For SiGe (Pmma), the biaxial strain in the (100) plane is varied until the density reaches 3.867 g/cm³ within 0.010 g/cm³. Each run is a Tersoff calculation in LAMMPS 22 Jul 2025. The data set covers -1.2, 0, +1.2 and +2.4 % and no intermediate settings.

The first run, at 0 %, gives 3.930 g/cm³.

So far the result is too high, and stretching a crystal usually lowers its density. This points to +2.4 % as the next setting. It gives 3.798 g/cm³.

A straight line through the last two runs reaches the target at about +1.1 %. The nearest available setting is +1.2 %, which gives 3.863 g/cm³.

Since this lies within the tolerance of the target, no further runs are needed.

The table below lists every run described above, in the order in which they were made.

```json
[
  {"strain (%)": 0, "density (g/cm³)": 3.930},
  {"strain (%)": 2.4, "density (g/cm³)": 3.798},
  {"strain (%)": 1.2, "density (g/cm³)": 3.863}
]
```